Search among crystals of space group I4/mmm that contain bismuth for a crystal with a prescribed elastic constant C11

Among 11 crystals of space group I4/mmm that contain bismuth, we searched for one with an elastic constant C11 of 45.69 GPa, within 4.00 GPa, calculating one candidate at a time with UPET at the PET-OMAD-S level. Earlier calculations provide the volume per atom for every candidate, as summarized below.

| candidate | volume per atom (Å³) |
|---|---|
| La2Bi | 33.05 |
| AlTl5Bi6 | 28.98 |
| SrSnBi2 | 30.03 |
| CaLaBi | 32.76 |
| Bi4Sb | 29.14 |
| Sr2Bi | 37.84 |
| Ca2Bi | 32.01 |
| Zr4Bi4C | 31.47 |
| Bi2SeO2 | 18.19 |
| Bi2TeO2 | 19.84 |
| K5Ca2Bi3 | 40.12 |

For crystals of space group I4/mmm that contain bismuth, earlier results indicate that the elastic constant C11 is mostly lower where the volume per atom is larger. We use this to guide the choice.

Calculated first, K5Ca2Bi3 has an elastic constant C11 of 28.69 GPa.

The value lies below the target, and the next candidate, Sr2Bi, has a smaller volume per atom of 37.84 Å³. It yields 46.12 GPa.

With this result, the search has found the crystal it was looking for, after two runs.